**Dependence of the lattice parameter c of HfTiS2O2 (Cmmm) on pressure**

This section finds, by PBE calculations in CP2K, the pressure at which the lattice parameter c of HfTiS2O2 (Cmmm) comes within 0.01 Å of 3.10 Å. Calculations are available only at 0, 4, 8, 12 and 16 GPa.

At 0 GPa, the calculation yields 3.23 Å. It is known that pressure usually shortens the lattice parameters. As the value so far is too high, the search continued with 4 GPa. The result was 3.20 Å.

By a linear estimate from the two latest runs, the target lies at about 17.3 GPa. The run is made at 16 GPa, the nearest possible setting, and gives 3.10 Å. This satisfies the tolerance for the target value 3.10 Å, and the search ends after three runs.

The following table lists all runs, ordered by time of execution.

| pressure (GPa) | c (Å) |
|---|---|
| 0 | 3.23 |
| 4 | 3.20 |
| 16 | 3.10 |